**Searching among crystals of four elements for a prescribed mean nearest-neighbour distance**

Using LDA in Quantum ESPRESSO, we calculate the mean nearest-neighbour distance of 13 crystals of four elements in sequence until one reaches 2.65 Å within 0.03 Å.

The mean atomic mass of each candidate is already known and listed below.

```
candidate,mean atomic mass (u)
ScGa2InO6 (P-6m2),39.52
Hf2SiSnO8 (I-4m2),52.65
Y2ScInN4 (R-3m),49.20
La2AlInO6 (R-3),51.56
Ti2Ru2AsP (P-6),67.30
ZrCo6Si5Ge (P6mm),50.61
La2Pd4As3P (Amm2),95.92
Mg4CdNiO6 (P2/m),30.36
CdSn3Se2S2 (R-3m),86.33
La2ScGaO6 (P4/mmm),48.85
HfBN2Cl (I-4m2),50.55
NaLiZn3Te4 (P-43m),81.83
SiSnPbC (P3m1),91.50
```

Earlier results for crystals of four elements show that a higher mean atomic mass mostly goes with a larger mean nearest-neighbour distance, which guides the choice of candidates. The search begins with La2ScGaO6. Its calculated mean nearest-neighbour distance is 2.09 Å. The value is too low. Next comes CdSn3Se2S2, with a higher mean atomic mass of 86.33 u, giving 2.83 Å. From a straight line through the latest two points, the target corresponds to a mean atomic mass of about 77.21 u. We calculate NaLiZn3Te4 (81.83 u), the closest match, and obtain 2.65 Å. The search concludes with this crystal, which matches the target.